I tried to identify which of 14 crystals of space group R3m has a Young's modulus matching 318 GPa within 10 GPa. For this I ran PET-OMat-S calculations in UPET, one candidate at a time. The following table shows the mean nearest-neighbour distance of the candidates, as known from earlier calculations.

```
candidate    mean nearest-neighbour distance (Å)
In5As4P                                     2.65
AlB4P4N                                     1.89
VInGeC                                      2.09
Ga7Sb3P4                                    2.46
SiSnC2                                      1.96
Hf2TiNb2N5                                  2.20
TiTa2Nb2N5                                  2.18
MgCoO2                                      1.99
Ga4InSb3As2                                 2.59
Al2BiP                                      2.49
TiNi9Mo2                                    2.51
Co2PtRuSi8                                  2.35
AlIn6As2P5                                  2.56
Ga4InSb4As                                  2.67
```

For crystals of space group R3m, earlier results suggest that the Young's modulus is mostly lower when the mean nearest-neighbour distance is larger. I used this rule to pick candidates.

My first calculation was for Co2PtRuSi8, with a result of 121 GPa. This was too low, so I chose a crystal with a smaller mean nearest-neighbour distance next: AlB4P4N, whose mean nearest-neighbour distance is 1.89 Å. It gave 314 GPa. This crystal matches the target of 318 GPa within the tolerance, which ended my search.